Which of these 11 crystals of four elements has a band gap of 1.6 eV, within 0.1 eV? I calculate the band gap one candidate at a time, with WC in Quantum ESPRESSO. Each candidate's formation energy, taken from earlier calculations, is shown below.

```
candidate   structure  formation energy (eV/atom)
Cs2TaNbO6       Fm-3m                      -2.428
Sr2ZrTiO6       Fm-3m                      -3.284
AlInAsP          P3m1                      -0.337
Ta2Nb2CN         P3m1                      -0.788
NaLiZn3Te4      P-43m                      -0.475
RbLaHf2O6      P4/mmm                      -3.297
LiMgAgSn        F-43m                      -0.301
CuAgPdBi        F-43m                       0.057
AlCuAgPd        F-43m                      -0.341
CuAgPdSb        F-43m                      -0.043
YGaCO          P6_3mc                      -1.395
```

My choice follows earlier results for crystals of four elements, in which the band gap is mostly smaller where the formation energy is higher.

1. First candidate: AlInAsP. Result: 1.1 eV.
2. Below target. The next choice is Ta2Nb2CN, with a lower formation energy of -0.788 eV/atom, giving 0.0 eV.
3. Ta2Nb2CN went the wrong way, contrary to the rule of thumb. The formation energy does not decide everything. The search goes on. Being too low, this result points to a crystal with a lower formation energy. The choice falls on Cs2TaNbO6 (-2.428 eV/atom), which yields 1.5 eV.

That matches 1.6 eV, so the search ends here.